# Target ionisation energy within films that contain zinc

Candidates are calculated one after another until one has an ionisation energy of 5.912 eV, within 0.050 eV. The pool holds 10 films that contain zinc. The method is PBEsol in Quantum ESPRESSO. Each candidate has a band gap from earlier calculations. These values are collected in the table.

```
candidate         crystal structure    film  band gap (eV)
ZnSe(110)               zinc blende   6.0 Å            1.9
TiZnO3(11-20)                   R-3  10.1 Å            2.6
Zn3CdO4(11-20)                 P3m1   4.9 Å            1.3
ZnGeAsP(11-20)                  R3m   7.8 Å            0.4
Mg3ZnS4(11-20)                 R-3m   9.1 Å            1.3
ZnHg4Se5(11-20)                 R3m   4.3 Å            1.3
LiZnPS4(100)                    I-4   5.7 Å            2.7
Zn4CdSeS4(11-20)                R3m   3.9 Å            2.5
ZnBeHgTe3(010)                   Cm   6.4 Å            1.5
Zn3BeSeS3(11-20)                R3m   9.4 Å            2.4
```

For films that contain zinc, the band gap and the ionisation energy tend to rise together. A larger band gap usually means a higher ionisation energy. The search uses this pattern. For TiZnO3(11-20), the first candidate, the ionisation energy is 7.032 eV. This is above the target. The next candidate should have a smaller band gap. The choice is Mg3ZnS4(11-20) (1.3 eV), which gives 5.105 eV. If the last two results are joined by a straight line, the target corresponds to a band gap of roughly 1.8 eV. Among those not yet calculated, ZnSe(110) (1.9 eV) is nearest, and the result is 5.656 eV. The last two results, joined by a straight line, suggest a band gap of about 2.2 eV. Among those left, Zn3BeSeS3(11-20) (2.4 eV) is closest, and it gives 5.898 eV. This result meets the target of 5.912 eV. The search ends with this crystal.